### Searching crystals that contain aluminium for a wanted longitudinal speed of sound

Here we search among crystals. There are 12 crystals that contain aluminium to choose from. We want a longitudinal speed of sound of 4.585 km/s (within 0.090 km/s). Each calculation uses UPET 0.3.1 with PET-MAD-S 1.6+D3(BJ) and covers one candidate.

Below is the known mean atomic mass of each candidate.

| candidate | structure | mean atomic mass (u) |
|---|---|---|
| AlCuTe2 | P3m1 | 86.43 |
| AlGa2As3 | P3m1 | 65.20 |
| V2AlBiO8 | P-1 | 38.82 |
| AlGa2In3P6 | Cm | 58.06 |
| LiZrAlPd | F-43m | 57.89 |
| AlSb | wurtzite | 74.37 |
| GaAlP2 | P3m1 | 39.66 |
| Al4AsP3 | P-43m | 34.47 |
| Al4In3As2P5 | Cm | 54.08 |
| AlGaAg2S4 | I-4 | 55.09 |
| AlGa3In2As5P | P1 | 72.61 |
| Al2Cu2TeSeS2 | P1 | 56.47 |

Among crystals that contain aluminium, a higher mean atomic mass mostly goes with a lower longitudinal speed of sound. This guides our choice. The first candidate is AlGa2In3P6. Its longitudinal speed of sound comes out at 5.384 km/s. Since the value exceeds the target, the next candidate should have a higher mean atomic mass. This is AlSb, at 74.37 u, which yields 4.577 km/s. That is our crystal. In total we made two runs.